At which share of Ga replaced by Al does the volume per atom of GaAs (zinc blende) come to 22.47 Å³, within 0.02 Å³? Calculations with mBEEF in VASP 6.6.1 give the answer. Calculations are available only at the following settings: 0, 25, 50, 75 and 100 %.

The search begins with a run at 75 %. The result is 22.72 Å³. The result is above the target. A single run does not tell us the direction, so a second one follows at 50 %, giving 22.61 Å³. From a linear estimate based on the last two runs, the target should lie at about 18 %. Running at 25 %, the closest available setting, gives 22.51 Å³. The last step went the right way but not far enough, so the next run is at 0 %, further on. It gives 22.41 Å³. The target of 22.47 Å³ lies between the results for 0 % and 25 %, two neighbouring settings, and neither comes close enough. The best available is 25 % at 22.51 Å³. Interpolating linearly between them puts the target at roughly 15 %.